Searching crystals that contain niobium for a target volume per atom

We want to find, among 10 crystals that contain niobium, one with a volume per atom of 23.27 Å³ give or take 0.40 Å³. Each candidate is calculated in turn using VASP with rev-vdW-DF2. We already have the mean atomic mass of all candidates. Here it is:

```json
[
  {"candidate": "TaNbTe4", "structure": "P-6m2", "mean atomic mass (u)": 130.7},
  {"candidate": "NbSnSe4", "structure": "C2/m", "mean atomic mass (u)": 87.9},
  {"candidate": "Nb3Pt3Si2GeSn", "structure": "Pm", "mean atomic mass (u)": 111.1},
  {"candidate": "NbW3SeS7", "structure": "P3m1", "mean atomic mass (u)": 79.0},
  {"candidate": "Nb3Ni3Si2GeSn", "structure": "Pm", "mean atomic mass (u)": 70.2},
  {"candidate": "NbV3C4", "structure": "Pm-3m", "mean atomic mass (u)": 36.7},
  {"candidate": "NbMoTe2Se2", "structure": "P3m1", "mean atomic mass (u)": 100.3},
  {"candidate": "NbSbI", "structure": "P-6m2", "mean atomic mass (u)": 113.9},
  {"candidate": "NbW3Te8", "structure": "Pmm2", "mean atomic mass (u)": 138.8},
  {"candidate": "NbW3TeSe4S3", "structure": "Cm", "mean atomic mass (u)": 98.7}
]
```

Earlier results for crystals that contain niobium show that those with a higher mean atomic mass mostly have a larger volume per atom. This guides which candidate to try next.

1. To begin, we calculate NbW3SeS7 and obtain 18.58 Å³.
2. Below target. Going to a higher mean atomic mass, we calculate NbMoTe2Se2 (100.3 u) and get 23.52 Å³.

That matches 23.27 Å³ within the tolerance, so this crystal is the one, found after two runs.